## Finding the biaxial strain in the (001) plane that gives SnSiO4 (Cmmm) a target maximum zone-centre phonon frequency without LO shift

We run CP2K with LDA at several values of the biaxial strain in the (001) plane until the maximum zone-centre phonon frequency without LO shift of SnSiO4 (Cmmm) lies within 2.0 cm⁻¹ of 841.8 cm⁻¹. The setup permits runs at -1.5, -1, -0.5 and 0 %. No intermediate or further settings enter the calculation.

We begin with a run at -0.5 %. It gives 853.0 cm⁻¹. We are above the target and do not yet know the direction, so we probe -1.5 %. The result is 873.2 cm⁻¹. Drawing a straight line through the last two results, we expect the target at about +0.05 %. The run at 0 %, the nearest setting, yields 843.1 cm⁻¹. This is close enough to the target of 841.8 cm⁻¹, and the protocol ends after three runs.

All runs from this protocol appear below, in the order we carry them out.

| strain (%) | max. phonon at Γ, no LO shift (cm⁻¹) |
|---|---|
| -0.5 | 853.0 |
| -1.5 | 873.2 |
| 0 | 843.1 |